Searching among films that contain barium for a chosen minimum direct gap

Among 15 films that contain barium, we look for one whose minimum direct gap is 1.346 eV, to within 0.100 eV. Each candidate is calculated separately with r2SCAN, using the unnamed plane-wave code.

The table below summarizes the mean nearest-neighbour distance of each candidate, taken from earlier calculations.

| candidate | crystal structure | film | mean nearest-neighbour distance (Å) |
|---|---|---|---|
| BaNaP(10-10) | P-62m | 13.6 Å | 3.0432 |
| BaO(001) | rock salt | 11.0 Å | 2.5766 |
| Ba2YNbO6(110) | Fm-3m | 11.9 Å | 2.1557 |
| BaMg2As2(11-20) | P-3m1 | 6.7 Å | 2.7601 |
| BaAgSeF(100) | P4/nmm | 8.6 Å | 2.5903 |
| Ba3Lu2O6(101) | I4/mmm | 4.2 Å | 2.2317 |
| Ba2MgAs2(100) | Cmc2_1 | 4.5 Å | 2.7976 |
| Ba3P4(010) | Fdd2 | 18.3 Å | 2.6498 |
| BaCdPF(100) | P4/nmm | 13.1 Å | 2.6000 |
| Ba2ZrO4(100) | I4/mmm | 4.2 Å | 2.1912 |
| Ba4P2O(110) | Cmce | 13.0 Å | 2.8157 |
| BaZn2P2(100) | I4/mmm | 7.9 Å | 2.5316 |
| BaZnF4(010) | Cmc2_1 | 21.8 Å | 2.1014 |
| BaSe(110) | rock salt | 13.9 Å | 3.2140 |
| Ba2Cu2O3(100) | C2/m | 19.4 Å | 1.9839 |

The choice is guided by what earlier results show for films that contain barium. Within this group, a larger mean nearest-neighbour distance mostly comes with a smaller minimum direct gap.

We begin with BaNaP(10-10), which gives 0.883 eV.

Since the value is too low, the next candidate should have a smaller mean nearest-neighbour distance. We take Ba4P2O(110), with 2.8157 Å, which gives 1.227 eV.

A linear estimate gives a mean nearest-neighbour distance of about 2.7370 Å. Among the remaining candidates, BaMg2As2(11-20) comes closest at 2.7601 Å. It gives 1.332 eV.

With this, the target of 1.346 eV is met, and the search among the crystals ends.